Target: a formation energy of −1.066 eV/atom ± 0.060 eV/atom for ZrHf5N6 (C2/m), by adjusting the share of N replaced by C. Calculations: PBEsol, SIESTA 5.4.2. Runs are only possible at the settings 0, 33.3, 50, 83.3 and 100 %.

A first run at 33.3 % yields −1.834 eV/atom. Too low, but one run alone gives no direction. A second run at 0 % gives −2.165 eV/atom. This step increased the distance to the target, so we try 83.3 % instead and get −1.273 eV/atom. Still short of the target, so we continue in the same direction to 100 % and get −1.053 eV/atom. This matches the target of −1.066 eV/atom within tolerance. The search stops after four runs. Exactly −1.066 eV/atom would need about 99.0 %, interpolated from the runs.

For reference, the runs described above are listed here in order of execution.

| share replaced (%) | formation energy (eV/atom) |
|---|---|
| 33.3 | −1.834 |
| 0 | −2.165 |
| 83.3 | −1.273 |
| 100 | −1.053 |